## Which of the crystals that contain zirconium has the wanted formation energy

We look among 12 crystals that contain zirconium for one with a formation energy of -0.53 eV/atom, within 0.10 eV/atom. Each candidate is calculated separately with PBEsol in VASP.

From earlier calculations we have the following values of volume per atom for the candidates.

```
candidate,volume per atom (Å³)
Mg4ZrSiO8 (C2/m),10.75
ZrHfNi6 (P-6m2),12.50
Sr2ZrRuO6 (Amm2),13.06
ZrHf2TiN4 (I4/mmm),11.02
ZrZn4As2P2 (P4/mmm),19.24
ZrHf2WSi4 (Pmm2),16.68
ZrHf2C3 (I4/mmm),12.38
Ce3ZrO8 (P4/mmm),12.52
ZrHfTi4V2Si8 (Cmmm),14.54
ZrHfTiO6 (P3m1),10.18
Ba2ZrHf3Sn2O12 (Cm),14.28
ZrHfB2 (Pmc2_1),12.96
```

In earlier work on crystals that contain zirconium, crystals with a larger volume per atom mostly had a higher formation energy. We rely on this trend, within crystals that contain zirconium, to pick the next candidate.

We start with ZrHf2C3 and obtain -1.00 eV/atom.

The result is below target, so ZrHfB2, with a larger volume per atom of 12.96 Å³, is next. It gives -0.76 eV/atom.

Fitting a straight line to the last two results points to a volume per atom of about 13.52 Å³. The nearest candidate left is Sr2ZrRuO6 with 13.06 Å³, and we find -2.61 eV/atom.

For Sr2ZrRuO6 the rule of thumb fails, since its result lies further from the target. Other factors besides the volume per atom matter, and the search continues. With the value too low, the next choice is ZrHf2WSi4, which has a larger volume per atom of 16.68 Å³ and gives -0.40 eV/atom.

The value exceeds the target, so ZrHfTi4V2Si8, with a smaller volume per atom of 14.54 Å³, comes next and gives -0.52 eV/atom.

So this is the crystal we were looking for.